Finding the biaxial strain in the (001) plane that gives AlGa2As2P (C2) the wanted band gap

The aim here is to find the biaxial strain in the (001) plane at which AlGa2As2P (C2) has a band gap of 1.05 eV, to within 0.02 eV, using WC in SIESTA. Before these calculations, all structures were relaxed with PBEsol. The choice is restricted to the settings 0, +0.75, +1.5 and +2.25 %, since runs are possible at these values only.

We start at 0 %, which gives 1.34 eV.

Next came +0.75 %, which gave 1.25 eV. It was chosen because the first run, made at the outermost setting, had produced a value that was too high, leaving only the settings on one side.

A linear estimate through the two most recent results points to about +2.42 %. At +2.25 %, the nearest setting available, we get 1.04 eV.

Since this lies within the tolerance, no further runs are needed.